### The pressure at which LuTaO4 (P-4m2) reaches a given volume per atom

The question here is what pressure brings the volume per atom of LuTaO4 (P-4m2) to 11.19 Å³, within 0.02 Å³. Runs with optB88-vdW in CP2K are used to find it. The data set contains runs for 0, 1.5, 3, 4.5 and 6 GPa, and for no other settings.

The first run, at 6 GPa, gives 10.88 Å³. We know that pressure lowers the volume per atom. With the value so far too low, the next run is placed at 4.5 GPa. It gives 10.97 Å³. A straight line through the last two runs reaches the target at about 0.8 GPa. The nearest available setting is 1.5 GPa, which gives 11.14 Å³. Drawing a straight line through the last two results puts the target near 0.6 GPa. The closest setting that can be used is 0 GPa, and it gives 11.22 Å³. The search ends without a match. Of the available settings, 0 GPa and 1.5 GPa are neighbours, and their results fall on either side of 11.19 Å³. Neither lies within the tolerance. The nearer one is 0 GPa, at 11.22 Å³. Interpolating linearly between them gives about 0.6 GPa for the target.

The table below lists all of the runs described above, in the order in which they were made.

| pressure (GPa) | volume per atom (Å³) |
|---|---|
| 6 | 10.88 |
| 4.5 | 10.97 |
| 1.5 | 11.14 |
| 0 | 11.22 |